# Locating a wanted band gap among crystals of three elements

We look for the crystal among 12 crystals of three elements whose band gap is 4.397 eV, within 0.200 eV, and calculate the band gap of one candidate at a time with HSE06@PBE in GPAW. Before these calculations, the crystal structures had been relaxed with PBEsol.

We already know the mean atomic mass of every candidate and list it below.

```
candidate             mean atomic mass (u)
Sr2Zr7O16 (R-3)                         43
SrClF (half-Heusler)                    47
Rb2PbO2 (P2_12_12_1)                    82
Mg2ZnS3 (P-3m1)                         35
Pb2P2S7 (C2)                            64
ZrSn3O8 (P2)                            48
BeCd3O4 (I-42m)                         51
Zn2SnO4 (I-42d)                         45
LiBF4 (P-43m)                           16
NaBiSe2 (R3m)                           97
SrCa3O4 (Pm-3m)                         34
ZnGeO3 (R-3)                            37
```

For crystals of three elements, earlier results link a higher mean atomic mass to a smaller band gap in most cases, and the search relies on this link.

1. A calculation for BeCd3O4, the first candidate, yields 1.690 eV.
2. To raise the result, the next candidate is SrCa3O4, whose mean atomic mass of 34 u is lower. It gives 5.302 eV.
3. The last two results, joined by a straight line, reach the target at a mean atomic mass of about 38 u. Next comes ZnGeO3, the closest left at 37 u, which gives 4.280 eV.

The search therefore ends with this crystal, after three runs.